Task: determine the biaxial strain in the (001) plane for which the strain normal to the plane of SnSiO4 (Pmn2_1) equals 0.51 % to within 0.10 %, using PBE calculations in Quantum ESPRESSO. Only -1, -0.5, +0.5 and +1 % may be used as settings for the runs.

Starting at +0.5 %, the calculation gives −0.53 %. So far the result is too low, and a crystal that is stretched in a plane usually gets thinner across it. This points to −0.5 %, where we obtain 0.53 %.

This is within the tolerance of the target, so the search ends here. By interpolation, the setting for exactly 0.51 % is about −0.481 %.